The question here is at which strain along [100] under uniaxial stress the uniaxial stress of Si3Ge2SnC2 (Cm) reaches -2.32 GPa, within 0.40 GPa, and we answer it with PBE calculations in GPAW. The settings open to us are -2, -1, +1 and +2 %, and no runs are possible in between.

At +1 %, the first calculation yields 2.15 GPa. Our current value is too high. Physics points the way here: more stretching needs more tensile stress. Following that, we moved to -2 % and obtained -4.51 GPa. The linear estimate from the last two runs is about -1.0 %. The closest setting we can use is -1 %, which yields -2.23 GPa. This lies within the tolerance of the target, so the search ends here, after three runs.